Adjusting the biaxial strain in the (001) plane to reach a wanted volume per atom in TaWC2 (Pmm2)

The task is to find the biaxial strain in the (001) plane that brings the volume per atom of TaWC2 (Pmm2) to 11.06 Å³, within 0.02 Å³. Each run is a calculation with PBE in VASP. Runs are possible only at the settings -1, 0, +1 and +2 %.

Step 1: run at +1 %. The value is 11.22 Å³. The value so far is too high. We know that stretching a crystal usually gives it more volume. This tells us which side to search. The next setting is -1 %, and it gives 10.92 Å³. A linear estimate from the last two runs gives about -0.1 %. The nearest setting we can use is 0 %. There the value is 11.07 Å³. This is within the tolerance. The search ends here.